Searching among films that contain antimony for a chosen minimum direct gap

To find which of 11 films that contain antimony reaches a minimum direct gap of 0.51 eV within 0.04 eV, candidates are calculated in turn with PBEsol in VASP.

The table below gives the mean nearest-neighbour distance of each candidate, taken from earlier calculations.

```
candidate         crystal structure    film  mean nearest-neighbour distance (Å)
K3SbS4(001)                   I-43m   7.7 Å                                2.639
Al2B2SbAs3(010)                  Cm   3.7 Å                                2.132
Sc2Sb2Te5Se(010)                 Cm   6.0 Å                                2.777
Ga3Sb2P(11-20)                 P3m1   8.3 Å                                2.489
GaAlSb2(010)                 Pmc2_1  22.5 Å                                2.644
Al2SbP(11-20)                  P3m1   8.2 Å                                2.416
SrCd2SbP(11-20)                P3m1   9.0 Å                                2.743
GeSb2Se4(11-20)                R-3m   3.9 Å                                2.510
Al3Ga2Sb5(11-20)                R3m   4.3 Å                                2.617
AlGaInSb3(010)                   Cm  19.9 Å                                2.676
Al4BSb5(100)                   Imm2   4.2 Å                                2.463
```

Previous work on films that contain antimony indicates that a larger mean nearest-neighbour distance usually accompanies a smaller minimum direct gap. This relation helps decide which candidate to try next.

For GeSb2Se4(11-20), the first candidate, the result is 1.28 eV.

As the result exceeds the target, we turn to a crystal with a larger mean nearest-neighbour distance, namely Sc2Sb2Te5Se(010) (2.777 Å), which yields 0.36 eV.

Joining the last two results with a straight line points to a mean nearest-neighbour distance of about 2.733 Å. Among those still untried, SrCd2SbP(11-20) (2.743 Å) is nearest, and its result is 0.51 eV.

That value is close enough to the target of 0.51 eV, so this crystal is the one sought.